For EuPbTeSe (R3m), the biaxial strain in the (0001) plane is sought at which the in-plane stress comes to 0.5 GPa, with a tolerance of 0.1 GPa. The runs are PBEsol calculations performed in VASP 6.6.1. The available runs are restricted to -1.5, -0.75, +0.75 and +1.5 %, and no intermediate settings can be computed.

The search begins at -0.75 %, where the value is -0.5 GPa. The current value is too low. It is known that more stretching needs more tensile stress. The search therefore moves to +1.5 %, which yields 0.8 GPa. A linear estimate from the last two runs gives about +0.98 %. Since +0.75 % is the nearest available setting, it is used next, yielding 0.4 GPa. This value meets the target of 0.5 GPa within the tolerance, and no further run is needed.